## Target Poisson's ratio for GaAs (zinc blende): scan of share of Ga replaced by Al

Sought: the share of Ga replaced by Al at which GaAs (zinc blende) has a Poisson's ratio of 0.2600, within 0.0009. Calculations with PET-OMAD-S in UPET. Calculations can be run at 0, 25, 50, 75 and 100 % and at no other settings.

Run 1 at 25 %: 0.2582.

Too low. One run does not show which way to go, so a second run at 50 %: 0.2625. Between 25 % and 50 % the result passes 0.2600, but neither setting is close enough. Best available: 25 %, 0.2582. Estimated crossing by linear interpolation: about 35 %.